The mean nearest-neighbour distance of GaSn (I-4m2) as a function of share of Ga replaced by In

For GaSn (I-4m2), we want the share of Ga replaced by In at which its mean nearest-neighbour distance equals 2.9136 Å within 0.0100 Å. Runs with PBE in the unnamed plane-wave code settle this. Calculations were possible only at 0, 33.3, 66.7 and 100 %.

At 33.3 %, the first calculation gives 2.9322 Å. That is too high, and one run does not tell us which way to go, so a second run follows at 66.7 %. It gives 2.9967 Å.

The last step went the wrong way, so we go to the other side, to 0 %. It gives 2.8793 Å. The settings 0 % and 33.3 % are neighbours, and the target of 2.9136 Å lies between their results, yet neither result falls within the tolerance. The closer of the two is 33.3 %, with 2.9322 Å. A straight line between the two results reaches 2.9136 Å at about 22 %.